**Finding the pressure that gives La2NiSiO6 (P4/mmm) a chosen lattice parameter c**

At which pressure does the lattice parameter c of La2NiSiO6 (P4/mmm) come to 7.6656 Å, within 0.0060 Å? Calculations with MACE-MPA-0 in MACE 0.3.16 answer this. Runs are available only at the following settings: 0, 3, 6 and 9 GPa.

Starting at 9 GPa, the calculation gives 7.5916 Å. The value so far is too low. Since pressure usually shortens the lattice parameters, the next setting to try is 6 GPa, and it gives 7.6268 Å. From a straight line through the two latest results, the target should be reached at roughly 2.7 GPa. At 3 GPa, the nearest setting available, the result is 7.6639 Å. At 3 GPa the value is 7.6639 Å, which meets the target of 7.6656 Å. This took three runs in all.